To find which of 11 crystals of space group P2_1 reaches a density of states near the Fermi level of 0.406 states/eV per atom within 0.010 states/eV per atom, candidates are calculated in turn with PBE in GPAW 26.7.0. Before these calculations, all structures were relaxed with PBEsol. The mean atomic mass is already known for each candidate and is listed in the following table.

```
candidate  mean atomic mass (u)
Al2CuPt                   78.15
CoPdSi2                   55.38
Ni2SiGe                   54.53
CoRuSi2                   54.04
PdIrGe2                  110.97
CoReSi2                   75.33
PdPtGe2                  111.69
VFeSi2                    40.74
CoNiSiGe                  54.59
Pt2SiGe                  122.72
CoPdGe2                   77.65
```

The search is guided by a trend seen in earlier results for crystals of space group P2_1, where a higher mean atomic mass mostly comes with a lower density of states near the Fermi level.

The search starts with Al2CuPt. Its calculated density of states near the Fermi level is 0.257 states/eV per atom.

To raise the value toward the target, we move to a lower mean atomic mass with CoRuSi2, whose mean atomic mass is 54.04 u. Its result is 0.553 states/eV per atom.

A straight line through the last two results puts the target at a mean atomic mass of about 66.01 u. Of the crystals left, CoReSi2 comes nearest (75.33 u), and it gives 0.410 states/eV per atom.

That value is close enough to the target of 0.406 states/eV per atom, so this crystal is the one sought.